At which share of Mg replaced by Ca does the lattice parameter a of MgC2 (P4_2/mnm) reach 4.12 Å, within 0.02 Å? This is determined here through HSE06 calculations in VASP. The runs were restricted to 0, 37.5, 62.5, 87.5 and 100 %, and no other settings can be evaluated.

The run at 0 % returns 3.93 Å.

An extreme setting was used for the first run, and the resulting value fell short of the target. The remaining settings all lie on one side of it. Of these, 62.5 % came next and gave 4.25 Å.

A straight line through the last two runs reaches the target at about 37 %. The nearest available setting, 37.5 %, gives 4.13 Å.

This lies within the tolerance, and the search ends here.